We want a band gap of 4.8 eV for HfSiO4 (P-6m2), within 0.1 eV. The setting to change is the biaxial strain in the (0001) plane. All runs are PBEsol calculations in SIESTA. Only a fixed set of settings can be used. These are -4.5, -3, -1.5 and 0 %.

We start at −1.5 %. The result is 5.2 eV. This is too high. One run does not show which way to go, so we try 0 %. It gives 5.3 eV.

The last step went the wrong way. So we go to the other side, to −3 %. It gives 5.1 eV. Still not there. We continue in the same direction to −4.5 %, which gives 4.8 eV. This is close enough to 4.8 eV. The search ends after four runs.